For Si3Ge4Sn3C2 (Pmm2), we look for the biaxial strain in the (100) plane that gives an in-plane stress of 1.6 GPa within 0.3 GPa. The in-plane stress is calculated with r2SCAN, using VASP. For this question, the set of allowed settings is fixed: -2, -1, +1 and +2 %.

The first run, at −2 %, gives −3.1 GPa. At this point the result is too low. It is known that more stretching needs more tensile stress. Applying this, the next setting is −1 %, and the run gives −1.6 GPa. The linear estimate from the last two runs is about +1.1 %. At +1 %, the nearest available setting, the result is 1.7 GPa. No further runs are needed, because this value is within the tolerance. In total, the search took three runs.